Among 14 crystals of space group P3m1 that contain carbon, which has a density of 8.776 g/cm³, within 0.300 g/cm³? To find out, we calculated the density of one candidate at a time with PET-OMat-S in UPET 0.3.1.

The table below lists the mean atomic mass of each candidate, which is already known.

| candidate | mean atomic mass (u) |
|---|---|
| Ge2SnPb2C | 115.06 |
| GeSn2C5 | 46.26 |
| TaWMo2CN3 | 76.34 |
| K2Ge2CS | 44.59 |
| ZrMoCN | 53.30 |
| Ti3Nb3Al2C4 | 43.69 |
| PtSiSnC | 88.47 |
| TiW3CN3 | 81.68 |
| TiMo3C4 | 47.97 |
| HfTi2CN2 | 52.37 |
| HfTaNbC3 | 81.40 |
| In2CS | 68.43 |
| Ge5Sn2C | 76.57 |
| HfCrC | 80.83 |

Among crystals of space group P3m1 that contain carbon, a higher mean atomic mass mostly goes with a higher density, according to earlier results. This guides which candidate to try next.

The first candidate is Ge5Sn2C, whose density comes out as 5.318 g/cm³.

Too low a value calls for a higher mean atomic mass. The next candidate is PtSiSnC, at 88.47 u, and it gives 8.768 g/cm³.

This crystal therefore meets the requirement, and no further candidates need to be calculated.